Selection of a crystal by density from crystals that contain selenium

Among 16 crystals that contain selenium, one with a density of 5.299 g/cm³, within 0.100 g/cm³, was sought. Candidates were calculated one after another with Stillinger-Weber in LAMMPS.

The table below gives the known mean atomic mass of every candidate.

```
candidate	structure	mean atomic mass (u)
Zn2SeS	I-42d	60
Zn4CdSe4S	Imm2	72
Zn3CdTe2Se2	P-4m2	90
Zn2Cd2SeS3	P3m1	66
Zn2HgSeS2	Cm	79
Zn4Te2SeS	C2	78
Zn2CdHgTe2Se2	Pc	107
Zn5TeSeS3	R3m	63
Zn8TeSe7	R3m	75
HgSe	wurtzite	140
ZnCdHg3Te4Se	Cm	137
Zn6Te2SeS3	Pmm2	69
Zn3SeS2	I-4m2	57
ZnHg2Se3	I-4m2	117
Zn2CdHg3Se6	P3m1	110
Cd6SeS5	P3m1	76
```

Earlier results for crystals that contain selenium showed that those with a higher mean atomic mass mostly had a higher density. This trend guided the choice of candidates.

1. The search began with Cd6SeS5, which gave 4.999 g/cm³.
2. Since the value fell short of the target, Zn2HgSeS2 was chosen for its higher mean atomic mass of 79 u. Its result was 5.806 g/cm³.
3. Too high. A lower mean atomic mass was sought, and Zn4Te2SeS, at 78 u, gave 5.229 g/cm³.

The match was found here, after three runs.